We want the share of Mo replaced by Au at which Mo (bcc) has a volume per atom of 16.75 Å³. A deviation of up to 0.10 Å³ is acceptable. The calculations use PBE in SIESTA. Runs are available only at 0, 25, 50 and 75 %.

We begin at 0 %. The result is 15.86 Å³. The first run used an extreme setting. Its value is too low. Only settings on one side remain. The next run uses 25 %. It gives 16.42 Å³. Draw a straight line through the last two results. It meets the target near 40 %. We run the nearest setting, 50 %, and get 16.96 Å³. The target of 16.75 Å³ is bracketed by 25 % and 50 %. There is no setting between these two. Neither result is within the tolerance. We report 50 % as closest, with 16.96 Å³. A straight line between the two results hits the target at roughly 40 %.